This section seeks the biaxial strain in the (001) plane that brings the in-plane stress of Co2Pd3Si10 (I4/mmm) to -0.8 GPa, within 0.2 GPa. The calculations are done with PBEsol in the unnamed plane-wave code. Only the settings -1.6, -0.8, +0.8 and +1.6 % were available for the runs.

At +1.6 %, the first run yields 1.7 GPa. It is known that more stretching needs more tensile stress. With the present value too high, the next run therefore uses +0.8 %, which yields 0.8 GPa. Linear estimation from the last two runs gives about -0.62 %. Of the available settings, -0.8 % lies nearest, and it yields -0.9 GPa. Here the tolerance is met, and the search stops after three runs in total.

For reference, every run discussed in this section is collected in the following table in chronological order.

```
strain (%)  in-plane stress (GPa)
1.6                           1.7
0.8                           0.8
-0.8                         -0.9
```